### Bulk modulus of SnS2 (Fd-3m) and the share of S replaced by O required for a given value

The bulk modulus of SnS2 (Fd-3m) is to be brought to 41.63 GPa, within 1.00 GPa, by adjusting the share of S replaced by O. Each run is a MACE-MPA-0 calculation in MACE. Only the settings 0, 12.5, 50, 75 and 100 % may be used for the runs.

A first run at 100 % gives 70.69 GPa.
At the extreme setting used first, the value was too high. This leaves only the settings on one side to be tried. The run at 75 % gives 64.05 GPa.
Further along in the same direction, at 50 %, the result is 51.03 GPa.
The last step went the right way but not far enough, so the next run is at 0 %, further on. It gives 41.61 GPa.
This falls within the tolerance of the target, so the search ends.

The complete sequence of runs is tabulated below.

```
share replaced (%)  bulk modulus (GPa)
100                              70.69
75                               64.05
50                               51.03
0                                41.61
```